For TiSiC2 (P6_3mc) we ask which pressure gives a lattice parameter c of 10.3126 Å within 0.0100 Å. The answer comes from a series of PBE calculations carried out in Quantum ESPRESSO. Keep in mind that runs are possible only at 0, 4, 8 and 12 GPa.

The starting run at 8 GPa comes out at 10.2117 Å.

At this point the value is too low. Recall that pressure usually shortens the lattice parameters. Following this, we move to 0 GPa, which gives 10.4090 Å.

From the last two runs, a straight line suggests 3.9 GPa. We take the nearest available setting, 4 GPa, and obtain 10.3092 Å.

With this, we are within the tolerance of the target, and no further runs are needed.